**Screening crystals that contain antimony by maximum zone-centre phonon frequency without LO shift**

Using GPAW with WC, the maximum zone-centre phonon frequency without LO shift is calculated for one candidate at a time, to find which of 11 crystals that contain antimony has a value of 343.40 cm⁻¹, within 10.00 cm⁻¹.

The following table shows the mean nearest-neighbour distance of the candidates, which is known from earlier calculations.

```
candidate,structure,mean nearest-neighbour distance (Å)
AlGaBiSb,P3m1,2.6872
Ca2MgSbN,P4/mmm,2.4815
KCdSb,P4/nmm,3.1436
AlGaSbP,P3m1,2.4516
KHgSb,P6_3mc,3.0206
GaAlSb2,P-4m2,2.6531
AlInSbAs,Pmm2,2.5793
AlSb,wurtzite,2.6601
Al3Sb2As,I-4m2,2.5768
GaSb,wurtzite,2.6444
LiAg2Sb,Heusler,2.8812
```

Among crystals that contain antimony, the maximum zone-centre phonon frequency without LO shift has mostly been found to decrease as the mean nearest-neighbour distance becomes larger in earlier results, so this helped decide which candidate to try next. The first candidate is AlInSbAs, and its maximum zone-centre phonon frequency without LO shift comes out as 324.56 cm⁻¹. Since the result is below the target, a crystal with a smaller mean nearest-neighbour distance is chosen next. This is Al3Sb2As, whose mean nearest-neighbour distance is 2.5768 Å, and it gives 349.95 cm⁻¹. This matches the target of 343.40 cm⁻¹ within the tolerance, so the search among the crystals ends here.